Setting the volume per atom of GaInSbP (P3m1) by varying the biaxial strain in the (0001) plane

The aim is the biaxial strain in the (0001) plane at which GaInSbP (P3m1) has a volume per atom of 27.447 Å³, to within 0.060 Å³. Calculations use PET-OMAD-S in UPET 0.3.1. The available settings are -1.6, -0.8, 0, +0.8 and +1.6 %. No other setting can be run.

The first run, at +0.8 %, gives 27.156 Å³. It is known that stretching a crystal usually gives it more volume. Because the current value is too low, the next run used +1.6 % and obtained 27.469 Å³. This is within the tolerance. The search is complete after two runs.